Worked example: finding the share of Li replaced by Na at which Li2O (antifluorite) reaches a chosen band gap

In this exercise we ask at which share of Li replaced by Na the band gap of Li2O (antifluorite) reaches 3.59 eV, within 0.10 eV. We answer it with PBEsol+D3(BJ) calculations in GPAW. The available settings are limited to 0, 37.5, 62.5, 75 and 100 %.

At 0 %, the first calculation gives 4.86 eV. We began at one end of the range and got a value above the target. The search can only continue in one direction now. Trying 62.5 % gives 2.88 eV. From the last two results, a straight line suggests about 40 %. So we try 37.5 %, the nearest available setting. The result is 3.56 eV. That is within the tolerance of the target, so no further runs are needed.